Here we search for the strain along [100] under uniaxial stress that gives AlGa3O6 (Cm) a band gap of 2.701 eV, with a tolerance of 0.006 eV, by running PBE calculations in GPAW. The structures used here were relaxed beforehand with PBEsol, another method. Runs are available at 0, +1.2, +2.4 and +3.6 % and at no other settings.

Our starting point is 0 %, which gives 2.743 eV. The value from the first run, made at the end of the range, is too high. The remaining settings all lie on one side, so +1.2 % comes next. It yields 2.704 eV. That result is close enough to 2.701 eV, and we can stop.